Locating a target minimum direct gap for CsAu3Se2 (P-3m1) by scanning the biaxial strain in the (10-10) plane

The target is a minimum direct gap of 1.74 eV (within 0.02 eV) for CsAu3Se2 (P-3m1). Calculations with WC in FLEUR locate the required biaxial strain in the (10-10) plane. Geometry relaxation had been carried out with PBEsol before these calculations. Runs are available at -2.25, -1.5, -0.75 and 0 % and at no intermediate values.

Starting from 0 %, the result is 1.84 eV. Here the first setting, taken from one end of the range, gave too high a result. Consequently, the search moves to −0.75 %, which gives 1.73 eV. This lies within the tolerance of the target, so the search ends after two runs.